**Matching a target ionisation energy within a set of films with (010) faces**

In this protocol the ionisation energy of 10 films with (010) faces is calculated one crystal after the other with AM05 in SIESTA until one of them reaches 7.42 eV within 0.10 eV. All calculations start from crystal structures that had been relaxed beforehand with PBEsol. Values of the band gap from earlier calculations are available for all candidates and are listed below.

\begin{tabular}{lrrr}
\hline
candidate & crystal structure & film & band gap (eV) \\
\hline
HfSnS4(010) & Pc & 12.6 Å & 0.7 \\
TiPdSi2(010) & Pmc2\_1 & 4.8 Å & 0.2 \\
YTaO4(010) & P2/c & 5.4 Å & 4.6 \\
SiSn(010) & Cm & 4.2 Å, H-capped & 1.9 \\
SrCaCd4Sb4(010) & C2/m & 4.7 Å & 1.5 \\
TaAlO4(010) & Pbcn & 5.6 Å & 4.4 \\
TaNbO5(010) & Cm & 5.8 Å & 2.3 \\
SnPb2TeSe2(010) & Imm2 & 6.2 Å & 1.0 \\
Ge2PNO(010) & Cc & 9.3 Å & 1.3 \\
CdHg2Te3(010) & Imm2 & 13.8 Å & 0.8 \\
\hline
\end{tabular}

Earlier results for films with (010) faces show that those with a larger band gap mostly also have a higher ionisation energy, and this guides the choice of the next candidate.

1. As the first candidate we take HfSnS4(010). Its ionisation energy comes out at 5.98 eV.
2. Since the result lies below the target, we turn to a crystal with a larger band gap, namely TaNbO5(010) at 2.3 eV. It gives 5.92 eV.
3. Contrary to the guiding rule, TaNbO5(010) moved the result away from the target, indicating that more than the band gap is involved. We continue with the remaining candidates. To raise the value toward the target, a crystal with a larger band gap is chosen next: TaAlO4(010), at 4.4 eV, which gives 7.39 eV.

This crystal thus meets the target within the tolerance, which concludes the search after three runs.